# Searching crystals of space group P6_3/mmc for a given elastic constant C11

Which of 12 crystals of space group P6_3/mmc has an elastic constant C11 of 133.3 GPa, within 8.0 GPa? I calculate the elastic constant C11 with LDA in CP2K, one candidate at a time. The table below lists the mean nearest-neighbour distance of each candidate, taken from earlier calculations.

| candidate | mean nearest-neighbour distance (Å) |
|---|---|
| Ge | 2.416 |
| BN | 1.437 |
| YAgO2 | 2.078 |
| Sn | 2.772 |
| MoS2 | 2.386 |
| Si | 2.329 |
| AlInS3 | 2.397 |
| InTe | 2.786 |
| YCuO2 | 1.908 |
| TlBiS2 | 2.885 |
| Ni2Sn | 2.470 |
| MoTe2 | 2.709 |

Among crystals of space group P6_3/mmc, earlier results show that a larger mean nearest-neighbour distance mostly comes with a lower elastic constant C11. So I use the mean nearest-neighbour distance to decide which candidate to try. My first calculation is for YAgO2, which gives 190.3 GPa. The result is above the target. I therefore choose Si, with a larger mean nearest-neighbour distance of 2.329 Å, and get 194.4 GPa. Against the rule of thumb, Si takes me further from the target. The mean nearest-neighbour distance alone does not decide the result, and I go on. Since the value is too high, I move to Ni2Sn, whose mean nearest-neighbour distance is larger at 2.470 Å. The result is 275.2 GPa. The rule of thumb fails for Ni2Sn, whose result moved away from the target. Clearly mean nearest-neighbour distance does not decide everything. I continue. Since the value is too high, I move to MoTe2, whose mean nearest-neighbour distance is larger at 2.709 Å. The result is 137.2 GPa. So this crystal is the one I wanted, and I stop here.